Goal: find the share of Cl replaced by Br at which the lattice parameter c of Mg4AsCl5 (P-62m) equals 5.3360 Å to within 0.0030 Å. Method: LDA calculations in Quantum ESPRESSO 7.5. For this question, the set of allowed settings is fixed: 0, 20, 60, 80 and 100 %.

Starting at 80 %, the calculation gives 5.3425 Å. This is too high. One run does not show which direction to go, so a second run is made at 100 %. It gives 5.3503 Å.

A straight line through the last two runs reaches the target at about 63 %. The nearest available setting is 60 %, and it gives 5.3342 Å. This is within the tolerance, so the search ends.

The following table summarizes every run above, listed in the sequence in which it was done.

```
share replaced (%)	c (Å)
80	5.3425
100	5.3503
60	5.3342
```